For Ga2NiS4 (C2/m), the biaxial strain in the (001) plane is varied until the volume per atom comes to 18.974 Å³ within 0.060 Å³, with each run calculated by rev-vdW-DF2 in VASP. For now, the runs are limited to the settings -4.5, -3, -1.5 and 0 %.

The search begins at 0 %, which gives 19.426 Å³. Our value at this stage is too high, and stretching a crystal usually gives it more volume. The next setting is therefore -3 %, with a result of 18.597 Å³. Next, -1.5 % is chosen as the setting nearest to -1.6 %, where a straight line through the last two runs meets the target. It gives 19.009 Å³. After three runs, -1.5 % gives 19.009 Å³, which is close enough to 18.974 Å³.